Setting the mean nearest-neighbour distance of RuGeSe4 (Cmmm) by adjusting the pressure

This section determines the pressure for which RuGeSe4 (Cmmm) attains a mean nearest-neighbour distance of 2.4875 Å, to within 0.0008 Å, using PBE calculations in VASP. For this question, the available settings are 0, 0.5, 1 and 2 GPa. Runs at any setting in between cannot be made.

The search begins at 0 GPa, where the result is 2.5044 Å.
Pressure usually brings the atoms closer together, as is known from physics. With the current value too high, this fixes the side on which the next setting lies, and 0.5 GPa was therefore run. Its result was 2.5001 Å.
Drawing a straight line through the last two runs places the target near 1.97 GPa. The closest setting that can be used is 2 GPa, and there the result is 2.4880 Å.
At 2 GPa, the value of 2.4880 Å satisfies the target, so the search ends here, having required three runs.